## Finding the thickness of a film with (100) faces at which ZrO2 (P4_2/nmc) reaches a set mean nearest-neighbour distance

Problem: at which thickness of a film with (100) faces does the mean nearest-neighbour distance of ZrO2 (P4_2/nmc) reach 2.0393 Å, within 0.0030 Å? Calculations with PBEsol in VASP answer this. The setting must be one of 3.6, 7.2, 10.8 and 14.3 Å, as no other runs are possible.

To begin, 10.8 Å is tried, giving 2.0299 Å.

That is too low, and one run alone does not show which way to go, so a second run is made at 7.2 Å. It gives 2.0120 Å.

Turning around after the wrong step, the run at 14.3 Å gives 2.0388 Å.

This is within the tolerance, so the search ends here.